Finding the share of N replaced by P that gives Al2In3AsN4 (R3m) a chosen density

Our task is to find the share of N replaced by P for which the density of Al2In3AsN4 (R3m) comes to 5.1 g/cm³, allowing a deviation of 0.2 g/cm³. The calculations are done with PBEsol in VASP. Keep in mind that the search is limited to the settings 0, 50, 87.5 and 100 %, because runs can only be carried out at these.

To start, we try 0 %, which gives 5.6 g/cm³.

With the starting setting at one extreme and its result too high, the remaining options all lay in one direction. Following that direction, 50 % was run next and gave 4.8 g/cm³.

Neither 0 % nor 50 % gives a result within the tolerance, although the target of 5.1 g/cm³ lies between them and they are neighbours among the available settings. We therefore take 50 % as the closest, with 4.8 g/cm³. If the result changed linearly between the two, the target would be reached at about 31 %.